## Matching a required band gap within a set of crystals of space group Cm that contain arsenic

Among 12 crystals of space group Cm that contain arsenic, a crystal with a band gap of 0.190 eV (tolerance 0.040 eV) was sought. Each candidate was calculated in turn with AM05 in VASP. All calculations used structures previously relaxed at the PBE level. The mean atomic mass was known for each candidate in advance:

| candidate | mean atomic mass (u) |
|---|---|
| AlGa2As3 | 65 |
| AlIn3Sb2As2 | 96 |
| GaIn3Sb2As2 | 101 |
| Al2Ga2InAs5 | 68 |
| AlGa4Sb3AsP | 78 |
| GaIn2As3 | 87 |
| Al2Ga2InSb2As3 | 78 |
| GaIn3As4 | 89 |
| Al2Ga2InSbAs4 | 73 |
| Al2GaAs2P | 51 |
| Nb3AsP2 | 69 |
| Al5GaAs6 | 55 |

Among crystals of space group Cm that contain arsenic, earlier data showed mean atomic mass and band gap mostly moving in opposite directions: a higher mean atomic mass usually meant a smaller band gap. Candidates were picked accordingly.

Run one was done for GaIn2As3 and gave 0.000 eV.

Too low. The next candidate, AlGa4Sb3AsP, had a lower mean atomic mass (78 u) and gave 0.182 eV.

The result met the target of 0.190 eV within the tolerance, so this was the crystal being sought.